## Tuning the mean nearest-neighbour distance of TiSi3C4 (P-4m2) by biaxial strain in the (001) plane

The question here is which biaxial strain in the (001) plane gives TiSi3C4 (P-4m2) a mean nearest-neighbour distance of 1.9136 Å, within 0.0010 Å, and we settled it with PBEsol calculations in VASP 6.6.1. The available runs are restricted to -2, -1, 0, +1 and +2 %, and intermediate settings were not computed.

Starting at -1 %, we obtain 1.8994 Å. So far the result is too low. Because stretching a crystal usually moves its atoms apart, the search continued with 0 % and obtained 1.9068 Å.

A straight line through the last two runs reaches the target at about +0.9 %. The nearest available setting is +1 %, which gives 1.9143 Å. The result falls within the tolerance, so no further runs are needed. In total the search took three runs.